## Finding the share of Te replaced by Se that gives Te (P3_121) a target volume per atom

Calculations with PBE+D3(BJ) in GPAW 26.7.0 are used to find out at which share of Te replaced by Se the volume per atom of Te (P3_121) equals 31.310 Å³, to within 0.300 Å³. No run can be made at settings other than 0, 8.3, 41.7, 75 and 100 %.

The first run, at 100 %, gives 24.302 Å³. The first run used the setting at one end of the available range, and its result was too low. Only settings on one side of it remain, so the next run uses 41.7 %, which gives 28.527 Å³. A straight line through the last two runs reaches the target at about 3.3 %. The nearest available setting is 0 %, which gives 31.815 Å³. The last two results define a straight line that reaches the target at about 6.4 %. Since the closest setting available is 8.3 %, the next run uses it and gives 31.101 Å³. That is close enough to the target of 31.310 Å³, and the search stops after four runs.